Locating a specified band gap among crystals of space group I-4

Objective: identify which of 13 crystals of space group I-4 has a band gap of 3.50 eV, within 0.20 eV. The band gap is calculated with PBE in SIESTA, one candidate at a time. Structural relaxation was done separately, with PBEsol, prior to these calculations.

Known mean atomic mass for all candidates:

```
candidate,mean atomic mass (u)
SrCaHfRuO6,50.33
LaScAlBiO6,51.58
SrCaHfIrO6,59.44
ScTaGe2O8,41.60
ZnCdC4S4N4,29.29
HfSi5N8,30.78
GaPO4,27.45
Si9Ge,32.54
ScNbGe2O8,34.26
YGaIn2N4,55.54
AgAuRe2O8,67.10
MgZn4O5,36.58
LiLaW2O8,53.46
```

Guide for crystals of space group I-4: a higher mean atomic mass mostly means a smaller band gap, according to earlier results.

MgZn4O5 is calculated first. Its band gap is 1.38 eV. To raise the value, a crystal with a lower mean atomic mass is taken: GaPO4, at 27.45 u. Its result is 4.86 eV. A straight line through the last two results places the target at a mean atomic mass of about 31.02 u. Of the remaining candidates, HfSi5N8 is nearest, at 30.78 u, and gives 3.40 eV. This crystal meets the target of 3.50 eV within tolerance. The search ends after three runs.